The question addressed is at which share of N replaced by C the lattice parameter b of Al3InN4 (Pm) reaches 3.1550 Å, within 0.0030 Å. This is answered by r2SCAN calculations in VASP. The choice of setting is confined to 0, 6.25, 12.5 and 25 %, as runs cannot be performed anywhere else.

A first run was made at 6.25 %, giving 3.1743 Å.

This value is too high, and from a single run the direction of the correction cannot be told, so a second run was made at 12.5 %. It gave 3.1537 Å.

This agrees with the target of 3.1550 Å within the tolerance. The search is therefore completed, after two runs.